To find which of 11 crystals of space group Cm that contain sulfur has a band gap of 1.482 eV within 0.040 eV, I calculated the candidates one by one using VASP at the LDA level. I took the structures from an earlier relaxation with PBEsol.

Below, each candidate is listed with its mean atomic mass, which is already known.

```json
[
  {"candidate": "CdAg2PbTeS3", "mean atomic mass (u)": 95},
  {"candidate": "Co3Ni3Sn4Te3S", "mean atomic mass (u)": 89},
  {"candidate": "MgZn3Hg2S6", "mean atomic mass (u)": 68},
  {"candidate": "CdCu2PbTeS3", "mean atomic mass (u)": 84},
  {"candidate": "Ge3TeSeS", "mean atomic mass (u)": 76},
  {"candidate": "Ge2TeS", "mean atomic mass (u)": 76},
  {"candidate": "Zn2SeS", "mean atomic mass (u)": 60},
  {"candidate": "Co3Ni3Sn4Te2S2", "mean atomic mass (u)": 82},
  {"candidate": "Cd2SeS", "mean atomic mass (u)": 84},
  {"candidate": "PtTeS", "mean atomic mass (u)": 118},
  {"candidate": "Zn3HgS4", "mean atomic mass (u)": 66}
]
```

Among crystals of space group Cm that contain sulfur, a higher mean atomic mass has mostly gone with a smaller band gap in earlier results. This guided the choice of candidates.

A first calculation for Ge2TeS gave 0.416 eV. With the result too low, a lower mean atomic mass was called for, and Zn2SeS (60 u) came next, giving 1.471 eV. With this result inside the tolerance, this crystal is the one sought, found after two runs.